# Choice of the strain along [001] under uniaxial stress for a wanted volume per atom in GeSnO4 (Cmmm)

The strain along [001] under uniaxial stress is sought at which the volume per atom of GeSnO4 (Cmmm) reaches 10.788 Å³, within 0.010 Å³. This is answered by calculations with PET-MAD-S 1.6 in UPET 0.3.1. No settings other than -3, -1.5, 0, +1.5 and +3 % can be used for the runs.

A first run at 0 % gives 10.684 Å³.

The present value is too low. The side to search is set by a known relation: stretching a crystal usually gives it more volume. Accordingly +3 % is used. It yields 10.791 Å³.

The target of 10.788 Å³ is therefore reached within the tolerance. The search stops here.